The question here is at which strain along [0001] under uniaxial stress the maximum zone-centre phonon frequency without LO shift of NiBi (NiAs type) reaches 222.7 cm⁻¹, within 2.0 cm⁻¹, and we answer it with r2SCAN calculations in the unnamed plane-wave code. Runs are only possible at the following settings: -2, -1, 0, +1 and +2 %.

The search begins at -1 %, where the value is 218.0 cm⁻¹. This is too low, and a single run does not tell us which way to go, so a second run is made at +1 %. It gives 201.4 cm⁻¹. Fitting a straight line through the two most recent results gives about -1.6 %, and the nearest setting, -2 %, yields 226.9 cm⁻¹. The target of 222.7 cm⁻¹ lies between the results for -2 % and -1 %, two neighbouring settings, and neither is close enough to count. The search therefore ends with -2 % as the closest setting, at 226.9 cm⁻¹. Linear interpolation between the two results suggests the target would be reached at about -1.5 %.